# Screening crystals that contain zirconium for a target formation energy

Question: which of 11 crystals that contain zirconium reaches a formation energy of −1.0860 eV/atom, to within 0.0200 eV/atom? Candidates are run one after another with PET-MAD-S 1.6 in UPET.

Here is the volume per atom for each candidate, taken from earlier calculations.

\begin{tabular}{lrr}
\hline
candidate & structure & volume per atom (Å³) \\
\hline
ZrTa3C4 & Pmmm & 11.55 \\
ZrTa2C3 & I4/mmm & 11.72 \\
ZrTiNb4Si12 & P2 & 14.69 \\
ZrHf2TiSi4 & Pmm2 & 17.10 \\
ZrHf5AlGaN2 & Cm & 16.61 \\
Zr2TiSi2 & P4/mbm & 17.72 \\
ZrSiGe & Fdd2 & 17.50 \\
Zr3Mo3C2N4 & P-3m1 & 11.69 \\
ZrAg & CsCl type & 20.37 \\
ZrB2 & P6/mmm & 10.26 \\
ZrNbN2 & I4\_1/amd & 11.49 \\
\hline
\end{tabular}

Among crystals that contain zirconium, a larger volume per atom has mostly gone with a higher formation energy in earlier results, and the search uses that as a guide. Starting with ZrNbN2, we get −1.5336 eV/atom. That is too low, so next comes a crystal with a larger volume per atom: ZrHf5AlGaN2, at 16.61 Å³. It gives −1.0864 eV/atom. That fits, so the search stops with this crystal.